Here is our question. Which of 13 crystals that contain strontium has a formation energy of −1.33 eV/atom, within 0.07 eV/atom? We calculate the formation energy for one candidate at a time, using SevenNet-l3i5 in SevenNet 0.13.0. We already know the mean nearest-neighbour distance for every candidate from earlier calculations. Here they are.

```
candidate	mean nearest-neighbour distance (Å)
BaSrV2S6 (P-6m2)	2.57
BaSrHfNbO6 (F-43m)	2.24
SrZrTi2O6 (P4/mmm)	2.08
SrTiAl2O6 (I-42m)	1.97
SrZnAsF (P4/nmm)	2.55
SrMg2Sb2 (P-3m1)	3.00
Sr4Cu4Se2SOF4 (I4mm)	2.40
Sr2ZrTiO6 (P4/mcc)	2.13
Sr2RuSnO6 (P4/mmm)	2.17
SrHfTi2O6 (R32)	2.02
SrTi2PbO6 (Fm-3m)	2.14
SrHF (P4/nmm)	2.52
BaSrRu2O6 (Amm2)	2.14
```

Here is a useful pattern from earlier results. Among crystals that contain strontium, the formation energy is mostly higher when the mean nearest-neighbour distance is larger. This guides the search.

Our first choice is Sr4Cu4Se2SOF4. For it we obtain −2.05 eV/atom. This result is too low. So we pick a crystal with a larger mean nearest-neighbour distance. We choose BaSrV2S6, whose mean nearest-neighbour distance is 2.57 Å. It gives −1.31 eV/atom. So this crystal matches the target of −1.33 eV/atom. We can stop the search now.